Which of 9 crystals that contain phosphorus has a band gap of 0.46 eV within 0.06 eV? To answer this, candidates were calculated one after another using PBE as implemented in GPAW. The structures employed here were taken from earlier relaxations performed with LDA. The candidates and their known mean atomic mass are as follows.

```
candidate            mean atomic mass (u)
MoP (NiAs type)                     63.46
ScAl6Ga3In2P12 (P1)                 42.39
In4AsP3 (Amm2)                      78.39
HfMoPC (P3m1)                       79.36
Ga6Sb2As3P (Pmm2)                   76.47
Ga3PO7 (R3m)                        32.01
GaP (NiAs type)                     50.35
In6Sb2As3P (Pmm2)                   99.02
Al6Sb2As3P (Pmm2)                   55.10
```

Earlier results for crystals that contain phosphorus show that those with a higher mean atomic mass mostly have a smaller band gap, and this trend was used to guide the choice of candidates. The first calculation, for In6Sb2As3P, yields a band gap of 0.00 eV. This is too low, so a crystal with a lower mean atomic mass was chosen next: HfMoPC, with a mean atomic mass of 79.36 u. It gives 0.00 eV. Since the result is too low, a candidate with a lower mean atomic mass was selected, namely Ga6Sb2As3P (76.47 u), which gives 0.43 eV. This crystal meets the requirement, and no further candidates were examined.